**Finding the pressure that gives HfTiO4 (I-4m2) a set volume per atom**

This section looks at the volume per atom of HfTiO4 (I-4m2). We look for the pressure where it equals 11.3 Å³, within 0.1 Å³. All runs use LDA in Quantum ESPRESSO 7.5. The runs are limited to 0, 5, 10 and 20 GPa.

We begin with a run at 0 GPa. It gives 12.3 Å³. It is known that pressure lowers the volume per atom. The current value is too high, so the next setting was 10 GPa. This run gave 11.8 Å³. From the last two runs, a straight line puts the target near 20.0 GPa. We use 20 GPa, which is nearest. This gives 11.3 Å³. So the target of 11.3 Å³ is met within the tolerance. It took three runs.